**Searching crystals of space group I-4 for a given formation energy**

Calculations with r2SCAN in the unnamed plane-wave code, done one candidate at a time, were used to find which of 12 crystals of space group I-4 has a formation energy of -0.8338 eV/atom, within 0.0800 eV/atom.

The mean atomic mass of each candidate is already known:

| candidate | mean atomic mass (u) |
|---|---|
| InPS4 | 46 |
| Mg2SiGeN4 | 26 |
| Zn2GaPN4 | 36 |
| Al4GaAs5 | 55 |
| CsP4F13 | 28 |
| LiGa2AgSe4 | 71 |
| ZnCuAgSnS4 | 60 |
| Li2CuPS4 | 30 |
| Mg4ZrGeO8 | 28 |
| HfTiGe2O8 | 42 |
| ZrSnS4 | 56 |
| Cu2ZnSnSe4 | 78 |

In crystals of space group I-4, the mean atomic mass and formation energy have mostly moved together in earlier results: a higher mean atomic mass, a higher formation energy. That is used to pick the next candidate.

First candidate: Cu2ZnSnSe4, with a formation energy of -0.4745 eV/atom.

Too high, so next a crystal with a lower mean atomic mass: LiGa2AgSe4 (71 u), which gives -0.8019 eV/atom.

This crystal meets the target within the tolerance. Total: two runs.